# Finding the biaxial strain in the (001) plane that gives HfTiGe2 (Amm2) a chosen volume per atom

At which biaxial strain in the (001) plane does the volume per atom of HfTiGe2 (Amm2) reach 17.96 Å³, to within 0.02 Å³? Calculations with PBE in GPAW are used to find out. Only the settings 0, +1, +2 and +3 % are available for calculation.

The first run, at 0 %, gives 17.68 Å³. As things stand the result is too low. We know that stretching a crystal usually gives it more volume, and this points towards +1 %. That setting gives 17.84 Å³. A linear estimate from the last two runs puts the target at roughly +1.8 %. We therefore run at +2 %, the closest available setting, and obtain 17.96 Å³. This is within the tolerance of the target, and the search is complete.